The aim here is to find the biaxial strain in the plane normal to [001] at which Ru (hcp) has a pressure of -5.5 GPa, within 0.2 GPa, using r2SCAN calculations in the unnamed code. Calculations can be carried out only at -2.62, -2.48, -1.87, -1.39, -0.83, -0.55, -0.47, -0.36, -0.34, +0.54, +1.24 and +1.38 %, so any answer is restricted to these settings.

We start at -0.47 %, which gives 2.3 GPa. At this point the result is too high. It is known that stretching a crystal lowers the pressure in it, so the search moves to -0.34 %, obtaining 1.6 GPa. A linear estimate from the last two results puts the target at roughly +0.979 %, so the next run is at +1.24 %. It gives -5.4 GPa. With this value inside the tolerance, the workflow finishes.